The question is which of 9 crystals of two elements has a Young's modulus of 142.7 GPa, within 10.0 GPa. The Young's modulus is calculated with PBEsol in Quantum ESPRESSO, one candidate at a time.

The table below lists the volume per atom of each candidate. These values come from earlier calculations.

| candidate | structure | volume per atom (Å³) |
|---|---|---|
| K2S | antifluorite | 32.5 |
| BP | wurtzite | 11.5 |
| Pt3Sn | Cu3Au type | 16.0 |
| MoSi2 | I4/mmm | 13.2 |
| BaSe3 | P-42_1m | 27.0 |
| CaSe | P6_3/mmc | 31.0 |
| Al3Co | Cu3Au type | 13.3 |
| WP | WC type | 14.3 |
| Si7Ge | P-43m | 20.3 |

Candidates are chosen with one trend in mind. In earlier results for crystals of two elements, those with a larger volume per atom mostly show a lower Young's modulus.

First, K2S is calculated. It gives 26.2 GPa.

The last result is too low. A smaller volume per atom should help, so BaSe3 (27.0 Å³) is calculated. It gives 57.3 GPa.

The linear estimate for the volume per atom is about 11.9 Å³. Of the remaining crystals, BP is closest, at 11.5 Å³. The value is 371.8 GPa.

The last two results, joined by a straight line, suggest a volume per atom of about 22.8 Å³. Si7Ge is nearest among those left, at 20.3 Å³. It gives 148.1 GPa.

The result is within the tolerance of the target. This crystal is the answer, found after four runs.